### Screening crystals that contain magnesium by band gap

The target is a band gap of 2.1 eV, within 0.1 eV, among 12 crystals that contain magnesium. Each candidate's band gap is calculated in turn with HSE06@PBE in GPAW. The crystal structures had been relaxed with PBE before these calculations. Each candidate's mean atomic mass is known beforehand and listed here.

```
candidate           mean atomic mass (u)
MgC2 (I4/mmm)                       16.1
Mg5ZnHg2Se4S4 (P1)                  64.5
MgSn3PbTe2Se3 (Cm)                 108.0
MgCdTe2 (P-4m2)                     98.0
MgO (P6_3mc)                        20.2
MgCdSn2O6 (R3)                      47.0
MgO (P6_3/mmc)                      20.2
SrMgF4 (Cmc2_1)                     31.3
CsRbMg2I6 (P-6m2)                  102.8
MgCdSe2 (R3m)                       73.7
Mg4NbAlO8 (I-4)                     24.7
Mg5ZnO6 (Cmmm)                      23.6
```

Among crystals that contain magnesium, a higher mean atomic mass has mostly gone with a smaller band gap in earlier results. That guided the choice here.

The first candidate is SrMgF4, with a band gap of 8.8 eV. That is too high, so the next candidate has a higher mean atomic mass: MgSn3PbTe2Se3, at 108.0 u. It gives 0.6 eV. A straight line through the last two results puts the target at a mean atomic mass of about 94.0 u. Of those left, MgCdTe2 comes nearest (98.0 u), and it gives 2.1 eV. This crystal is the one being sought, so the search ends after three runs.